For LaYAl2O6 (R32), find the strain along [0001] under uniaxial stress that gives a mean nearest-neighbour distance of 1.9892 Å, within 0.0004 Å. Method PBEsol, program GPAW 26.7.0. Choice of setting is restricted to -1.2, 0, +1.2 and +2.4 %.

Start at 0 %, giving 1.9865 Å. So far the value is too low. It is known that stretching a crystal usually moves its atoms apart, so the next run uses +2.4 % and gives 1.9922 Å. The last two points, joined by a straight line, give about +1.1 %. Closest available is +1.2 %, giving 1.9892 Å. That meets the target of 1.9892 Å within tolerance after three runs. Search complete.